I want the pressure at which Zr3Mo2N5 (R-3m) has a lattice parameter a of 3.1601 Å, to within 0.0010 Å. The runs are PBEsol calculations in VASP 6.6.1. The settings available to me are 0, 2, 4 and 6 GPa, and no others.

Starting point: 0 GPa, giving 3.1679 Å.

The value so far is too high. Since pressure usually shortens the lattice parameters, I moved to 4 GPa, which gives 3.1539 Å.

Taking the last two points as a straight line puts the target at roughly 2.2 GPa, so I go to 2 GPa, the nearest setting. It gives 3.1607 Å.

That is inside the tolerance, and I need no further runs.